So here's the problem: of 12 crystals of two elements, which one has a density of 1.176 g/cm³, to within 0.200 g/cm³? We'll compute the density one candidate at a time, with MEAM in LAMMPS. What we already know for every candidate is the mean atomic mass, listed here.

| candidate | mean atomic mass (u) |
|---|---|
| Cr3Fe (Fm-3m) | 53.0 |
| Fe2Co3 (I4/mmm) | 57.7 |
| CuPt (Amm2) | 129.3 |
| FeCo3 (P4/mmm) | 58.2 |
| Ni4W (I4/m) | 83.7 |
| FePd3 (Cu3Au type) | 93.8 |
| CoPd3 (P6_3/mmc) | 94.5 |
| Cr5Ni (Cmmm) | 53.1 |
| CoCu (P-6m2) | 61.2 |
| LiMg (P-6m2) | 15.6 |
| FePd (NiAs type) | 81.1 |
| CoPd (P4/mmm) | 82.7 |

So for crystals of two elements, the earlier results suggest a rule: when the mean atomic mass is higher, the density is mostly higher too. We use that to pick candidates.

We start with CoPd3, and its density comes out at 11.521 g/cm³. Since that's too high, we look for a lower mean atomic mass. For Cr3Fe the mean atomic mass is 53.0 u, and the result is 7.389 g/cm³. Too high. We go to a lower mean atomic mass and take LiMg, whose mean atomic mass is 15.6 u. That gives 1.170 g/cm³. This result falls within the tolerance, which makes this crystal the one being looked for.